The question is at which number of layers the ionisation energy of PbO (P4/nmm) reaches 4.356 eV, within 0.010 eV. I answered it with rVV10 calculations in VASP 6.6.1. The set of possible settings is fixed: 1, 2, 3 and 4 layers.

Starting at 1 layer, the result is 4.742 eV. The opening run was at the limit of the settings and gave too high a value. All other settings are therefore on the same side, and 3 layers came next. It returned 4.387 eV.

Still short of the target, though moving the right way. A run further on at 4 layers gives 4.358 eV. With this result inside the tolerance, the search is complete after three runs.

For reference, this is the full list of runs, in the sequence they were carried out:

| layers | ionisation energy (eV) |
|---|---|
| 1 | 4.742 |
| 3 | 4.387 |
| 4 | 4.358 |